The aim is a mean nearest-neighbour distance of 2.5465 Å (tolerance 0.0020 Å) for ZrSnSeS3 (P3m1), to be reached by adjusting the pressure. All runs are carried out with SIESTA at the LDA level. Runs are limited to the following settings: 0, 1.5, 3, 4.5 and 6 GPa.

The first run, at 0 GPa, gives 2.5797 Å. The current value being too high, the next setting is taken on the side indicated by the fact that pressure usually brings the atoms closer together. At 3 GPa, 2.5622 Å is found. From a straight line through the two latest points, the target is expected at about 5.7 GPa. A run at 6 GPa, the nearest possible setting, gives 2.5468 Å. The result agrees with the target, 2.5465 Å, to within the tolerance. The search is therefore stopped.

In the table below, each run is given in the order in which it was performed.

| pressure (GPa) | mean nearest-neighbour distance (Å) |
|---|---|
| 0 | 2.5797 |
| 3 | 2.5622 |
| 6 | 2.5468 |